For TiCoNiSi6 (P3m1), a volume per atom of 13.921 Å³ is wanted, with a tolerance of 0.030 Å³. The pressure is changed from run to run, and the volume per atom is calculated each time with PET-MAD-S 1.6 in UPET. Runs are restricted to a fixed set of settings, namely 0, 2.5, 5 and 7.5 GPa.

The first run is made at 7.5 GPa, and a value of 13.239 Å³ is obtained. The result obtained so far is too low. This can be corrected by using the fact that pressure lowers the volume per atom. On that basis 2.5 GPa is chosen, giving 13.649 Å³. From the last two runs, a straight line gives about −0.8 GPa for the target. The closest available setting, 0 GPa, is chosen, and 13.924 Å³ is found. The target is therefore met within the tolerance, and the search ends here after three runs.